Aim: find the share of Si replaced by Pb at which Si3Ge5Sn2 (C2) has a lattice parameter b of 5.75 Å (tolerance 0.02 Å). Method: PBEsol, run in the unnamed plane-wave code. The available settings are 0, 33.3, 66.7 and 100 %. No runs are possible between or beyond them.

First run at 100 %: 6.24 Å. An end setting was used first and its value is too high. Only one side is left to search, and 66.7 % comes next, with 6.08 Å. The change was in the right direction but too small. Continued to 33.3 %, which gives 5.92 Å. Still short of the target after the last step, so further in the same direction, to 0 %. Result: 5.76 Å. This is close enough to 5.75 Å, so the search ends here, after four runs.